We want a density of 2.33 g/cm³ for LiAl (Fd-3m), within 0.02 g/cm³. The setting to change is the pressure. All runs are LDA calculations in SIESTA 5.4.2. The available settings are 0, 5, 10, 15 and 20 GPa. Runs at any other setting are not possible.

We begin with 15 GPa and obtain 2.23 g/cm³.

From physics we know that pressure raises the density. The current value is too low, so we move to 20 GPa. The result is 2.33 g/cm³. The result lies within the tolerance of the target value. We stop.